# Search for a target band gap among crystals that contain magnesium

This search aims to identify, among 10 crystals that contain magnesium, one whose band gap equals 5.29 eV within 0.20 eV. The band gap of each candidate is computed individually with evGW0@r2SCAN in VASP. The geometries were not optimized with the present method. They had been relaxed with PBEsol in advance.

The candidates are listed below together with their mean atomic mass, which is known in advance.

| candidate | structure | mean atomic mass (u) |
|---|---|---|
| MgAlGaO4 | Imma | 26.4 |
| MgZnCd2Te4 | Cm | 103.1 |
| Li4Mg4Bi3As | P-43m | 68.9 |
| Li4Mg4BiAs3 | P-43m | 46.6 |
| Ca2MgSe3 | Immm | 56.9 |
| MgZnGeO4 | Imma | 32.3 |
| Mg2ZnCdTe4 | Cm | 92.1 |
| Ca2MgO3 | Immm | 25.4 |
| Mg3ZnGe2O8 | R-3m | 29.4 |
| LiMgAs | half-Heusler | 35.4 |

Earlier results show a trend for crystals that contain magnesium: those with a higher mean atomic mass mostly have a smaller band gap. Candidates are chosen with this in mind.

The search starts with MgAlGaO4, for which the calculation gives 6.75 eV. This is above the target, so a crystal with a higher mean atomic mass is taken next. The choice is Li4Mg4BiAs3, whose mean atomic mass is 46.6 u, and it gives 1.44 eV. On a linear estimate from the last two results, the target corresponds to a mean atomic mass of about 32.0 u. The nearest remaining candidate is MgZnGeO4, with 32.3 u. It gives 4.79 eV. A linear estimate through the last two points indicates a mean atomic mass of about 30.2 u for the target. The remaining candidate nearest to this is Mg3ZnGe2O8, at 29.4 u, which gives 5.42 eV. The result matches the target of 5.29 eV within the tolerance, so this crystal is the one sought, found after four runs.